The question was which of these 17 crystals of space group Pm-3n has a density of 2.9 g/cm³, give or take 0.4 g/cm³. I ran the candidates one by one with LDA in the unnamed code. These are the known mean atomic masses of the candidates:

| candidate | mean atomic mass (u) |
|---|---|
| Pd | 106.42 |
| Ge | 72.63 |
| Pb | 207.20 |
| Fe | 55.84 |
| Ta | 180.95 |
| Nb3Sn | 99.36 |
| Te | 127.60 |
| In | 114.82 |
| V | 50.94 |
| Nb3Pb | 121.48 |
| LaPd3S4 | 73.30 |
| Mo3Si | 78.98 |
| Al | 26.98 |
| Sn | 118.71 |
| V3Si | 45.23 |
| MgO | 20.15 |
| Na | 22.99 |

For crystals of space group Pm-3n, earlier results show a clear trend. A higher mean atomic mass usually means a higher density. So I picked candidates with that in mind.

I started with V, which gave 6.6 g/cm³.

That is too high, so I picked a crystal with a lower mean atomic mass: MgO, at 20.15 u. It gave 2.4 g/cm³.

Drawing a straight line through the last two points gives a mean atomic mass of roughly 23.82 u. Na, at 22.99 u, is the nearest one left. It gave 1.1 g/cm³.

The result for Na moved away from the target, against the rule of thumb. So mean atomic mass isn't all that counts. I carried on with the search. To bring the value up, we select V3Si, whose mean atomic mass of 45.23 u is higher, and obtain 6.1 g/cm³.

A straight line through the last two results puts the target at a mean atomic mass of about 31.00 u. Of those left, Al comes nearest, at 26.98 u. It gave 2.8 g/cm³.

That matches 2.9 g/cm³ within the tolerance. This is the one. It took five runs.